Which of these 9 crystals of space group P-43m reaches a minimum direct gap of 3.5 eV? A miss of up to 0.1 eV is allowed. We compute the minimum direct gap of one candidate after another, using optB88-vdW in VASP. The table shows the mean nearest-neighbour distance for every candidate, taken from earlier calculations.

```
candidate,mean nearest-neighbour distance (Å)
Zn4TeSe3,2.515
Cu4ICl3,2.390
Mg4TeSe3,2.621
Si3Ge5,2.446
B4PN3,1.670
Cd4TeSe3,2.707
Hf3SnO8,2.070
Hf3GeO8,1.966
Hf3TiO8,2.002
```

Earlier results for crystals of space group P-43m show a pattern. Those with a larger mean nearest-neighbour distance mostly have a smaller minimum direct gap. This guides our choice.

The first candidate is Cd4TeSe3. Its minimum direct gap comes out at 0.3 eV. Too low. The next candidate should have a smaller mean nearest-neighbour distance. We take Hf3TiO8 (2.002 Å), which gives 3.4 eV. The search ends here. This crystal is the one.